For CdTe (zinc blende), the pressure is sought at which the band gap equals 2.254 eV within 0.030 eV. The search uses PBEsol0 as implemented in PySCF 2.15.1. The crystal structures were relaxed beforehand with PBEsol, a different method from the one used for the values here. The set of permitted settings is limited to 0, 1, 2 and 4 GPa, and any run must use one of these.

The first run, at 4 GPa, gives 2.326 eV. Next is 2 GPa, which gives 2.178 eV. It was chosen because the first run, at an extreme of the range, gave a value above the target, so only one side of the range was left to search. The search ends without a match. Settings 2 GPa and 4 GPa are neighbours, and their results bracket the target of 2.254 eV, yet both fall outside the tolerance. Of the two, 4 GPa comes closest, with 2.326 eV, and linear interpolation puts the target at roughly 3.0 GPa.